The objective was a minimum direct gap of 1.0 eV, within 0.1 eV, from one of 13 crystals that contain cadmium. Candidates were calculated one after another in FLEUR with LDA. The geometries used were taken from prior relaxations with r2SCAN.

The mean atomic mass of each candidate was already known and is listed below.

\begin{tabular}{lr}
\hline
candidate & mean atomic mass (u) \\
\hline
HfCdN2 (I4\_1/amd) & 79.7 \\
ZnCdTeSe (Pmm2) & 96.1 \\
Mg4ZnCdO6 (P-3m1) & 30.9 \\
GaIn3Cd2O8 (R-3m) & 54.8 \\
Zn2CdSeS2 (P3m1) & 64.4 \\
Cd4Se3S (P-43m) & 89.8 \\
AlCdAsSe (R3m) & 73.3 \\
CdSnO3 (R32) & 55.8 \\
Cd4Se3S (P3m1) & 89.8 \\
Cd2HgF6 (P-3m1) & 59.9 \\
MgCd2Te3 (P3m1) & 105.3 \\
CdSe (wurtzite) & 95.7 \\
Cd3Te2Se (Imm2) & 111.9 \\
\hline
\end{tabular}

For crystals that contain cadmium, earlier results indicated that the minimum direct gap was mostly smaller where the mean atomic mass was higher. The search made use of this. ZnCdTeSe was calculated first. Its minimum direct gap came out at 0.3 eV. The value was below the target. Zn2CdSeS2 followed, with a lower mean atomic mass of 64.4 u, and yielded 1.0 eV. The result met the target of 1.0 eV within the tolerance, so this was the crystal being sought.